### Adjustment of biaxial strain in the (110) plane to reach the required lattice thermal conductivity at 300 K of BN (zinc blende)

Objective: find the biaxial strain in the (110) plane at which the lattice thermal conductivity at 300 K of BN (zinc blende) reaches 937 W/(m K), within 10 W/(m K). Method: PET-MAD-S 1.6 calculations in UPET. The accessible settings are limited to -3, -2, -1 and 0 %.

At 0 %, the first result is 839 W/(m K). The extreme setting used first gave a value below the target, so the search continues on one side only, with -1 %. The result is 909 W/(m K). Continuing in the same direction, the run at -2 % gives 979 W/(m K). The results for the adjacent settings -2 % and -1 % enclose 937 W/(m K), yet each lies outside the tolerance. The closest result belongs to -1 % and amounts to 909 W/(m K). Joining the two results by a straight line gives an estimate of about -1.4 % for the target.